Volume per atom of Sc2AlGaN4 (P3m1) as a function of strain along [1-100] under uniaxial stress

We search for the strain along [1-100] under uniaxial stress that brings the volume per atom of Sc2AlGaN4 (P3m1) to 12.766 Å³. The tolerance is 0.010 Å³. All runs use PET-OMat-S in UPET. We can run at -3.6, -2.4, -1.2 and 0 %. No other settings are possible.

First run: at -1.2 %, the value is 12.856 Å³. The current value is too high. The next setting follows from physics, because stretching a crystal usually gives it more volume. We choose -3.6 %. It yields 12.746 Å³. The target is bracketed by the runs at -3.6 % and -1.2 %. We run at -2.4 % in between and get 12.802 Å³. No setting meets the target. The results for the neighbours -3.6 % and -2.4 % bracket 12.766 Å³, but both miss the tolerance. The nearest is -3.6 %, at 12.746 Å³. Linear interpolation puts the target near -3.2 %.